# Screening crystals of three elements for a wanted minimum direct gap

The aim is to find which of 14 crystals of three elements has a minimum direct gap of 6.0 eV, within 0.2 eV. The minimum direct gap is calculated for one candidate at a time with TASK in GPAW. All structures used here had first been relaxed with PBE.

The candidates and their known mean atomic masses are listed in the table.

| candidate | structure | mean atomic mass (u) |
|---|---|---|
| ZnHgSe2 | P6_3mc | 106.0 |
| Be2TeS | P-4m2 | 44.4 |
| Mg3HgS4 | Cm | 50.2 |
| Li2BrCl | R-3m | 32.3 |
| MgCdSe2 | P3m1 | 73.7 |
| Ga7Sb3P4 | Cm | 69.8 |
| ZrCoBi | half-Heusler | 119.7 |
| YAlO3 | P6_3/mmc | 32.8 |
| VAlO4 | I-4m2 | 23.7 |
| Ba2PbO4 | I4/mmm | 78.0 |
| ZnBeS2 | I-42d | 34.6 |
| SrSc2Si2 | P4mm | 46.7 |
| ZnCdSe2 | P3m1 | 83.9 |
| MgTlH3 | cubic perovskite | 46.3 |

Among crystals of three elements, a higher mean atomic mass has mostly come with a smaller minimum direct gap in earlier results. The search used this to decide which candidate to try. We start with Li2BrCl, which gives a minimum direct gap of 8.1 eV. This is too high, so a crystal with a higher mean atomic mass is next: Ga7Sb3P4, whose mean atomic mass is 69.8 u. It gives 1.1 eV. From a straight line through the last two results, the target should lie at a mean atomic mass of about 43.5 u. Be2TeS, at 44.4 u, is the nearest of those left and gives 2.7 eV. The value lies below the target. The next candidate, YAlO3, has a lower mean atomic mass of 32.8 u and gives 6.0 eV. This is within the tolerance, and the search ended after four runs with this crystal.